### Screening of crystals that contain hafnium for a given formation energy

Candidates are taken from 10 crystals that contain hafnium and calculated one by one with VASP at the PBEsol level, until one has a formation energy within 0.0700 eV/atom of -1.9747 eV/atom.

Each candidate is listed with its known mean atomic mass.

\begin{tabular}{lrr}
\hline
candidate & structure & mean atomic mass (u) \\
\hline
Zr2HfPb3O9 & Cmmm & 75 \\
Hf3Si3N8 & Imm2 & 52 \\
ScHf3B8 & P6/mmm & 56 \\
HfTi7N8 & P2/m & 39 \\
Hf2NbCN2 & I4mm & 82 \\
HfRhSi & P-62m & 103 \\
ZrHf4Al3 & P-6m2 & 111 \\
Hf3V2N5 & Immm & 71 \\
Hf2V2SiGe & P4mm & 93 \\
Hf3Ta2 & P3m1 & 179 \\
\hline
\end{tabular}

Trend used for selection, valid for crystals that contain hafnium: a higher mean atomic mass usually goes with a higher formation energy, according to earlier results. For Hf3V2N5, the first candidate, the calculation gives -1.6202 eV/atom. The result exceeds the target. The next choice, Hf3Si3N8, has a lower mean atomic mass of 52 u and gives -1.2371 eV/atom. The result for Hf3Si3N8 moved away from the target, contrary to the rule of thumb. Mean atomic mass is therefore not the only factor. Since the value is above the target, HfTi7N8 is chosen for its lower mean atomic mass (39 u). Result: -1.9453 eV/atom. With -1.9453 eV/atom, HfTi7N8 meets the target of -1.9747 eV/atom after three runs.